# Step by step: matching a target band gap among crystals of space group R3

Our goal is a crystal with a band gap of 0.93 eV, within 0.10 eV, chosen from 14 crystals of space group R3. The calculations use LDA in GPAW, and we run them for one candidate at a time. The atomic positions and cell shapes come from an earlier relaxation with PBEsol.

To guide the search, we can use the mean atomic mass, which is known for all candidates. Here it is:

```
candidate,mean atomic mass (u)
Fe2RuBiO6,51.8
AlInO3,38.0
ScIn3O6,48.5
NaHgAs3O6,49.5
Al2Se3,58.2
TiZn2SnO6,39.3
Os4Si3Ge,114.7
Zn2SiSnO6,37.4
Al2GaInO6,33.5
Co3PtSi4,60.5
Hf3Si3N8,52.3
Co3RuSi3Ge,54.3
Li2TaNbO6,38.4
Ag6AsPS6,67.5
```

Earlier results for crystals of space group R3 show that those with a higher mean atomic mass mostly have a smaller band gap. We can use this to guide our choice among the candidates.

First we take Li2TaNbO6, for which the band gap is 3.45 eV.

To bring the value down, a crystal with a higher mean atomic mass is needed. Ag6AsPS6, with a mean atomic mass of 67.5 u, gives 0.89 eV.

We can stop here: this crystal meets the target of 0.93 eV.